For HfSn3Se8 (I-42m), the biaxial strain in the (001) plane is sought at which the volume per atom equals 24.663 Å³ to within 0.030 Å³. The calculations use PET-OMAD-S in UPET. Runs can be carried out at the following settings only: -1.5, -0.75, 0, +0.75 and +1.5 %.

The first run, at −1.5 %, gives 24.590 Å³.

The value obtained is too low. Physically, stretching a crystal usually gives it more volume. The search accordingly proceeds to 0 %, with a result of 24.838 Å³.

Drawing a straight line through the last two results places the target at about −1.06 %. The run is made at −0.75 %, the nearest setting, and gives 24.716 Å³.

The settings −1.5 % and −0.75 % are adjacent, and the target, 24.663 Å³, falls between their results. Neither lies within the tolerance, so the search ends without a match. The nearest result is that of −0.75 %, 24.716 Å³. Linear interpolation places the target at about −1.07 %.

The table below records each run in the order performed.

```
strain (%)  volume per atom (Å³)
−1.5                      24.590
0                         24.838
−0.75                     24.716
```